At which pressure does the density of Mg2ZnGe3S6 (P2/m) come to 4.45 g/cm³, within 0.02 g/cm³? Calculations with PBEsol in VASP answer this. Runs are available only at the following settings: 0, 3, 6 and 9 GPa.

The search starts at 0 GPa, which gives 4.05 g/cm³. So far the result is too low. It is known that pressure raises the density, which points the search toward 3 GPa. That run gives 4.19 g/cm³. The last two runs, joined by a straight line, give an estimate of about 8.6 GPa. The next run therefore goes to 9 GPa, the nearest available setting, giving 4.45 g/cm³. This is close enough to 4.45 g/cm³, so no further runs are needed.